At which share of Be replaced by Mg does the mean nearest-neighbour distance of Be5CdTe6 (P31m) come to 2.7885 Å? The tolerance is 0.0200 Å. Runs are done with PBEsol in the unnamed code. The choice is limited to 0, 20, 60, 80 and 100 %. Runs at other settings are not possible.

The search starts at 20 %, which gives 2.4850 Å. This is too low. One run does not show which way to go, so a second run is made at 0 %. It gives 2.4533 Å. Wrong direction. Next: 80 %, on the opposite side. Result: 2.6386 Å. The last step went the right way but not far enough. The next run is at 100 %. It gives 2.7884 Å. This lies within the tolerance. The search ends.

Each run from the steps above is listed here. The order is the order of the runs.

| share replaced (%) | mean nearest-neighbour distance (Å) |
|---|---|
| 20 | 2.4850 |
| 0 | 2.4533 |
| 80 | 2.6386 |
| 100 | 2.7884 |